The biaxial strain in the (10-10) plane at which FeNiTe2 (P-3m1) reaches a given volume per atom

This part of the data set asks at which biaxial strain in the (10-10) plane the volume per atom of FeNiTe2 (P-3m1) reaches 16.282 Å³, within 0.040 Å³. The answer comes from calculations with PBEsol in VASP 6.6.1. Within this data set, results can only be looked up at -4.5, -3, -1.5 and 0 %.

Starting at -3 %, the calculation gives 16.572 Å³. The value so far is too high. Since stretching a crystal usually gives it more volume, the next run uses -4.5 %, which gives 16.299 Å³. That meets the target: at -4.5 %, the result is 16.299 Å³. The search took two runs.